## Finding the pressure that gives Ti2MoN3 (Immm) a desired lattice parameter a

We ask at which pressure the lattice parameter a of Ti2MoN3 (Immm) reaches 2.9310 Å, within 0.0020 Å, and answer this with LDA calculations in SIESTA. Runs are available at 0, 3, 6 and 12 GPa and at no other settings.

The first run, at 0 GPa, gives 2.9469 Å. The value so far is too high. Since pressure usually shortens the lattice parameters, the next run moved to 6 GPa, which gave 2.9299 Å.

This is close enough to 2.9310 Å to satisfy the tolerance, and the search stops at this point. An interpolation between the runs places a value of exactly 2.9310 Å at roughly 5.61 GPa.